Which of 12 crystals that contain iridium has a density of states near the Fermi level of 0.50 states/eV per atom within 0.05 states/eV per atom is determined by LDA calculations in VASP 6.6.1, one candidate at a time. Before the calculations, each structure was relaxed with PBEsol.

For all candidates, the mean atomic mass is known beforehand:

```
candidate	structure	mean atomic mass (u)
PtIrSiGe	P2_1/m	122.0
IrRu	C2/m	146.6
ZrHf2IrSi4	Pm	94.1
Co3Ir	P-6m2	92.3
NiIrSi4	R-3m	60.5
Pd2Ir2Si3Ge	Pm	94.3
LiIr3	Imm2	145.9
CuIr2	fluorite	149.3
ZrTa2IrSi4	Pm	94.7
TiIrSi4	R-3m	58.7
PdIrGe	P4/nmm	123.8
Al4Pt3Ir	R3	110.7
```

The choice is guided by earlier results for crystals that contain iridium: where the mean atomic mass is higher, the density of states near the Fermi level is mostly higher as well.

The first candidate is Pd2Ir2Si3Ge, with a density of states near the Fermi level of 0.24 states/eV per atom.

Too low, so we move to a higher mean atomic mass: Al4Pt3Ir, with 110.7 u, gives 0.45 states/eV per atom.

With the target of 0.50 states/eV per atom met within tolerance, this crystal ends the search. In total, two runs were made.